Exercise: which of 10 indium-doped crystals that contain tin has a change in volume per atom of -0.4 %, within 0.1 %? The change in volume per atom is calculated one candidate at a time with r2SCAN in the unnamed code.

The table lists the distance to the site's neighbours of every candidate, taken from earlier calculations.

```
candidate,crystal structure,defect,mean distance to neighbours (Å)
LiAg2Sn,Heusler,"In-doped, cell of 32 atoms",2.85
Si4GeSnC4,Cm,"In-doped, cell of 30 atoms",2.19
SrSnB2O6,R-3,"In-doped, cell of 40 atoms",2.14
ZnCdSn2As4,I-4,"In-doped, cell of 40 atoms",2.65
Cu2ZnSnSe4,I-42m,"In-doped, cell of 40 atoms",2.61
Ag5HgSn2,Pm,"In-doped, cell of 32 atoms",3.01
Ge3Sn,R3m,"In-doped, cell of 28 atoms",2.68
SnO2,Pbcn,"In-doped, cell of 24 atoms",2.15
IrSn2,fluorite,"In-doped, cell of 24 atoms",2.79
CdSiSnO5,C2/c,"In-doped, cell of 32 atoms",2.02
```

Earlier results for indium-doped crystals that contain tin show that those with a larger distance to the site's neighbours mostly have a smaller change in volume per atom. This guides the choice of the next candidate.

For In-doped SnO2, the first candidate, the calculation gives 1.6 %. The result exceeds the target. We therefore choose In-doped Cu2ZnSnSe4, whose distance to the site's neighbours is larger (2.61 Å), and obtain 3.1 %. The result for In-doped Cu2ZnSnSe4 moved away from the target, against the rule of thumb. The distance to the site's neighbours is therefore not the only factor. The search continues. Since the value lies above the target, we take In-doped Ag5HgSn2, whose distance to the site's neighbours is larger at 3.01 Å. Its result is -0.4 %. This crystal is the one sought, and the search ends.